We want the biaxial strain in the (010) plane at which Si2GeN4 (Pm) has a minimum direct gap of 3.79 eV, within 0.01 eV. The calculations for this are done with PBE in VASP 6.6.1. Only the settings -2.25, -1.5, -0.75 and 0 % can be used for the runs, so we have to pick from this list.

At 0 %, the first calculation gives 3.56 eV.

Here is what we know so far: the first run used the end of the range, and its value is too low. The remaining settings all lie on one side of it. Trying −1.5 % next, we get 3.79 eV. We have hit the target of 3.79 eV closely enough, so no more runs are needed. In total the search took two runs.